Search over strain along [010] under uniaxial stress for a wanted volume per atom in Ta2WCN2 (Amm2)

At which strain along [010] under uniaxial stress does the volume per atom of Ta2WCN2 (Amm2) reach 11.425 Å³, within 0.020 Å³? Answered by r2SCAN+rVV10 calculations in VASP 6.6.1. Only -3, -1.5, 0, +1.5 and +3 % are available as settings.

Run 1, at -3 %, gives 11.199 Å³. Value too low. Because stretching a crystal usually gives it more volume, the search moves to -1.5 %. Result: 11.280 Å³. A straight line through the last two runs reaches the target near +1.2 %. The nearest available setting is +1.5 %, which gives 11.439 Å³. The target of 11.425 Å³ is met within tolerance, so the search stops here.